### Dependence of the band gap of AlGa2InO6 (Cm) on biaxial strain in the (001) plane, with a search for a set value

At which biaxial strain in the (001) plane the band gap of AlGa2InO6 (Cm) reaches 4.41 eV, within 0.01 eV, is determined below by a series of mBJ calculations in VASP 6.6.1. The crystal structures had been relaxed beforehand with PBEsol. The available runs are restricted to the settings 0, +0.5, +1 and +1.5 %.

The first run, at 0 %, gives 4.44 eV.

Because the initial run was made at the extreme setting and its value was too high, the search could continue in one direction only. At +1 % the value is 4.36 eV.

A linear estimate from the last two runs places the target near +0.38 %. The closest setting available, +0.5 %, yields 4.40 eV.

The value is within the tolerance of the target, so the search stops here, after three runs in total.